A wanted formation energy among crystals that contain tantalum: search notes

I look among 10 crystals that contain tantalum for one with a formation energy of -0.594 eV/atom, to within 0.050 eV/atom. Each candidate is calculated in turn with PBEsol in VASP 6.6.1.

Table of volume per atom for the candidates, taken from earlier calculations:

```json
[
  {"candidate": "Ta6AlSnC4", "structure": "P-6m2", "volume per atom (Å³)": 13.454},
  {"candidate": "TaNbSb2As2", "structure": "Cm", "volume per atom (Å³)": 19.920},
  {"candidate": "TaW3", "structure": "Pm-3n", "volume per atom (Å³)": 16.464},
  {"candidate": "TaW3", "structure": "Cmmm", "volume per atom (Å³)": 16.115},
  {"candidate": "Ti2TaNbAl8", "structure": "Cm", "volume per atom (Å³)": 15.705},
  {"candidate": "TaNbVN3", "structure": "P-6", "volume per atom (Å³)": 10.498},
  {"candidate": "ScTaPb2O6", "structure": "P4/mmm", "volume per atom (Å³)": 13.316},
  {"candidate": "Ta2Nb3N5", "structure": "R-3m", "volume per atom (Å³)": 10.507},
  {"candidate": "TaPt2Si3", "structure": "Pmc2_1", "volume per atom (Å³)": 15.070},
  {"candidate": "TaAlCoIr", "structure": "P4mm", "volume per atom (Å³)": 13.537}
]
```

I go by a trend from earlier results for crystals that contain tantalum: the ones with a larger volume per atom mostly also have a higher formation energy.

I begin with TaW3 (Cmmm) and get -0.062 eV/atom. Since the value is too high, I pick TaAlCoIr, whose volume per atom is smaller at 13.537 Å³. Result: -0.602 eV/atom. This is the crystal I was looking for, and the search ends after two runs.